### Finding the biaxial strain in the (001) plane that gives SrSbSe2F (P4/nmm) the wanted strain normal to the plane

Our question is this: which biaxial strain in the (001) plane brings the strain normal to the plane of SrSbSe2F (P4/nmm) to 2.1 %, to within 0.2 %? To find out, we run calculations with revPBE+D3(BJ) in CP2K. The available settings are -2.4, -1.2, +1.2 and +2.4 %, and runs can only be done at these values.

We start at +2.4 % and get -2.2 %. So far the value is too low. Here some physics helps: a crystal that is stretched in a plane usually gets thinner across it. Following that, we try +1.2 % and get -1.1 %. A linear estimate based on the last two runs points to about -2.3 %. At -2.4 %, the nearest available setting, the result is 2.1 %. This result is within the tolerance, and we are done after three runs.